# Search among crystals of space group Pm for a given mean nearest-neighbour distance

Among 11 crystals of space group Pm, one with a mean nearest-neighbour distance of 3.254 Å within 0.030 Å is sought. PET-MAD-S 1.6 calculations in UPET, one candidate at a time.

Candidates and their known mean atomic mass:

| candidate | mean atomic mass (u) |
|---|---|
| Si5Ge5SnC | 52.9 |
| CoNi3Si2Ge2 | 54.6 |
| BaCa7Pb16 | 155.5 |
| Mg3In3Si2 | 59.2 |
| Zn2Hg2Te2SeS | 112.3 |
| Si4Sn3C | 60.1 |
| GaIn2N3 | 56.9 |
| Si2Ge3PbN8 | 42.4 |
| Mg6TeSe3S2 | 47.9 |
| ZrTa3Si4 | 93.3 |
| Ag6AsPSe8 | 86.6 |

Earlier results for crystals of space group Pm show that a higher mean atomic mass mostly goes with a larger mean nearest-neighbour distance. This guides the choice of candidates. Candidate 1 is Mg6TeSe3S2, with a mean nearest-neighbour distance of 2.526 Å. Since the target is undershot, the next candidate is ZrTa3Si4, whose mean atomic mass is higher at 93.3 u, and it returns 2.498 Å. Against the rule of thumb, the result for ZrTa3Si4 moved away from the target. Mean atomic mass alone does not decide it. Search continues. Since the result falls short, the next pick has a higher mean atomic mass: BaCa7Pb16 at 155.5 u, yielding 3.255 Å. Close enough to 3.254 Å, so this is the crystal sought.